# Finding a target maximum zone-centre phonon frequency without LO shift among crystals of three elements

The task is to find, among 11 crystals of three elements, one whose maximum zone-centre phonon frequency without LO shift is 369 cm⁻¹ within 20 cm⁻¹. The maximum zone-centre phonon frequency without LO shift comes from MACE-MPA-0+D3(BJ) calculations in MACE, run for one candidate at a time.

The volume per atom of each candidate is already known from earlier calculations:

| candidate | structure | volume per atom (Å³) |
|---|---|---|
| NaTlSe2 | R-3m | 24.64 |
| AlInO3 | R-3c | 10.04 |
| YAl4N5 | Immm | 9.69 |
| GaInS2 | P3m1 | 24.21 |
| AlAgO2 | P3m1 | 10.98 |
| GeTeO4 | Cmmm | 12.04 |
| Ta2Te2S9 | Fdd2 | 23.12 |
| Ga5AsP4 | R3m | 20.74 |
| InAgS2 | I-42d | 24.35 |
| Ga3SbAs2 | Imm2 | 24.63 |
| In3AsP2 | I-4m2 | 26.80 |

Earlier results for crystals of three elements show that those with a larger volume per atom mostly have a lower maximum zone-centre phonon frequency without LO shift. That guides the choice of the next candidate.

1. I started with AlInO3 and got a maximum zone-centre phonon frequency without LO shift of 695 cm⁻¹.
2. Too high. The next candidate is Ta2Te2S9, whose volume per atom is larger at 23.12 Å³, and it gives 358 cm⁻¹.

This is close enough to 369 cm⁻¹, and the search ends here after two runs.